I have 11 crystals of space group P3m1 to choose from and want one with a volume per atom of 30.124 Å³, within 0.900 Å³. The volume per atom is calculated with SevenNet-0 in SevenNet 0.13.0, candidate by candidate.

For every candidate I already know the mean atomic mass, as the following table shows.

| candidate | mean atomic mass (u) |
|---|---|
| Pb6TeSe5 | 147 |
| Hg3TeS2 | 132 |
| Cd2Hg2SeS3 | 100 |
| AuBO2 | 60 |
| CdSn2Te2Se | 114 |
| NiCu2Pt | 95 |
| Al2In4Sb5As | 100 |
| ZrTiNbO6 | 36 |
| MgZn3S4 | 44 |
| Al2NiCu | 44 |
| GeSnPb4C2 | 131 |

Among crystals of space group P3m1, a higher mean atomic mass mostly goes with a larger volume per atom, as earlier results show. This tells me which candidate to try.

For Pb6TeSe5, the first crystal I calculate, the result is 38.588 Å³.

Since the value is too high, I choose a crystal with a lower mean atomic mass, namely CdSn2Te2Se at 114 u. Its result is 29.501 Å³.

With this crystal I have found the one with 30.124 Å³, after two runs in all.